This search concerns 14 crystals that contain zirconium, of which one with a shear modulus within 5.00 GPa of 157.30 GPa is to be found. Each candidate is evaluated separately in UPET with PET-OMAD-S.

The table below lists the formation energy of the candidates, as determined in earlier calculations.

| candidate | formation energy (eV/atom) |
|---|---|
| Zr2Hf2Si4Se3S (I4mm) | -1.1718 |
| Zr2AlWN4 (Cm) | -1.0912 |
| ScZr2C3 (I4/mmm) | -0.7090 |
| Lu2ZrB6 (R-3m) | -0.7768 |
| ZrC (rock salt) | -0.9356 |
| ZrTiC2 (Pmmn) | -0.8683 |
| Zr3Hf2C2N3 (Immm) | -1.6245 |
| Zr3Si5Ge4C4 (Pm) | -0.0817 |
| ZrZnCu2Se4 (I-4) | -0.5928 |
| ZrAu2 (I4/mmm) | -0.6417 |
| ZrHf2NbN4 (Cmmm) | -1.7618 |
| ScZrGa2Ge2 (Amm2) | -0.6399 |
| ZrSi4GeN8 (F-43m) | -0.9596 |
| Zr2Nb3C2N3 (Cm) | -1.2090 |

In earlier results for crystals that contain zirconium, the formation energy and the shear modulus mostly move in opposite directions: a higher formation energy goes with a lower shear modulus. This trend is used in selecting the next candidate.

The search begins with ZrC, giving 141.10 GPa. To bring the value up, the next pick had a lower formation energy. It was Zr2AlWN4, whose formation energy was -1.0912 eV/atom, and the result was 105.81 GPa. Against the expected trend, Zr2AlWN4 moved the value further from the target. Factors other than the formation energy therefore play a part, and the search goes on. Being below the target, the result points to a lower formation energy. For Zr3Hf2C2N3 (formation energy -1.6245 eV/atom), the calculation gave 154.33 GPa. With this result inside the tolerance, the search among the crystals was concluded after three runs.